This brief records a search among 11 crystals that contain silicon for an elastic constant C33 of 105 GPa (tolerance 8 GPa). Each candidate is calculated in turn with UPET at the PET-OMAD-S level. The table below lists the volume per atom of each candidate, taken from previous calculations.

```
candidate          volume per atom (Å³)
MgSiAs2 (P3m1)                     23.9
TaSiC2 (I-42d)                     12.1
YAl2Si2 (P-3m1)                    19.6
SrCo2Si2 (I4/mmm)                  15.9
Si3C (P-4m2)                       14.6
Zn2SiSnSb4 (I-4)                   29.0
SiO2 (P4_32_12)                    14.8
BaAlSi (P-6m2)                     26.9
Si5Ge2Sn3 (R3m)                    24.4
InAg6Si (P4/mmm)                   16.9
SiO2 (rutile)                       7.9
```

Previous calculations on crystals that contain silicon show that a lower elastic constant C33 is mostly found together with a larger volume per atom. The next candidate is chosen with this in mind.

The search starts with Si3C, and the result is 246 GPa. The result is too high, so a crystal with a larger volume per atom is taken next: YAl2Si2, with a volume per atom of 19.6 Å³. It gives 122 GPa. Since the value exceeds the target, the next candidate has a larger volume per atom. This is MgSiAs2 (23.9 Å³), which yields 110 GPa. This is the crystal that was sought, and the search ends here.